Calculations with r2SCAN in VASP are used to find a share of In replaced by Al for GaIn2Te3 (C2/m). At that setting, the formation energy should equal −0.3015 eV/atom within 0.0050 eV/atom. Runs are possible at 0, 25, 50, 75 and 100 %, and at no other setting.

At 25 %, the starting point, the value is −0.3097 eV/atom.

The result lies too low. A single run cannot tell us the direction. A second run at 50 % gives −0.2864 eV/atom.

No available setting meets the target. The results for 25 % and 50 % enclose −0.3015 eV/atom, yet both fall outside the tolerance. Of these, 25 % comes nearest, with −0.3097 eV/atom. Linear interpolation places the target at about 34 %.